MoSe2 (P6_3/mmc): finding the strain along [0001] under uniaxial stress that gives the wanted volume per atom

We want the volume per atom of MoSe2 (P6_3/mmc) to be 19.93 Å³, give or take 0.04 Å³. The setting we change is the strain along [0001] under uniaxial stress. Each run is a PBE+D3(BJ) calculation in GPAW. Only a fixed set of settings can be run: -1, 0, +1 and +2 %.

At 0 %, the first run gives 19.68 Å³. The last value was too low. Since stretching a crystal usually gives it more volume, the right move is toward +1 %. The result there is 19.85 Å³.

That step went the right way, but not far enough. The next run is at +2 %, further on. It gives 20.03 Å³. Here the search ends without a match. Between the neighbouring settings +1 % and +2 %, the results bracket 19.93 Å³. Neither is close enough. The closer one is +1 %, at 19.85 Å³. A straight-line estimate puts the target at roughly +1.4 %.